At which share of Sn replaced by Ge does the lattice parameter c of CdSnAs2 (I-42d) come to 11.8343 Å, within 0.0400 Å? I settle this with r2SCAN calculations in VASP 6.6.1. My calculations are restricted to the settings 0, 25, 50, 75 and 100 %, so I cannot evaluate any value in between.

I start at 50 %. The result is 11.6665 Å. The result falls short of the target. To see which way to move, I make a second run at 25 %, which gives 11.8414 Å.

This is within the tolerance, so I stop here. Interpolating between the runs, I would expect exactly 11.8343 Å at about 26.0 %.